### Screening crystals that contain nitrogen for a target band gap

Which of 11 crystals that contain nitrogen has a band gap of 3.977 eV, within 0.100 eV? The band gap is calculated with HSE06@PBE in GPAW 26.7.0, one candidate at a time. Prior to these calculations, the structures were relaxed with PBE. Each candidate is listed below with its mean atomic mass, which is already known.

| candidate | mean atomic mass (u) |
|---|---|
| YAl3N4 (Pm) | 28 |
| Al2GaIn3N6 (P3m1) | 46 |
| AlGa2In3N6 (P3m1) | 50 |
| Al2InN3 (R3) | 35 |
| Ge3Sn3N8 (Imm2) | 49 |
| GaNO4 (P3_221) | 25 |
| La4S3N2 (Pnnm) | 76 |
| AlGa2BN4 (Pm) | 29 |
| GeSn5N8 (I-4) | 56 |
| Ga3PN2 (Cmc2_1) | 45 |
| NaNO2 (Imm2) | 17 |

Earlier results for crystals that contain nitrogen show that a higher mean atomic mass mostly comes with a smaller band gap. This trend guides the choice of candidates.

For GeSn5N8, the first candidate, the band gap comes out as 0.809 eV.

This is below the target, so the next candidate has a lower mean atomic mass: GaNO4, with a mean atomic mass of 25 u. It gives 5.503 eV.

A straight line through the last two results puts the target at a mean atomic mass of about 35 u. Of the remaining candidates, Al2InN3 comes nearest (35 u) and gives 2.977 eV.

A linear estimate based on the last two results points to a mean atomic mass of about 31 u, and AlGa2BN4, the nearest remaining candidate at 29 u, yields 4.030 eV.

This lies inside the tolerance, which identifies this crystal as the one sought.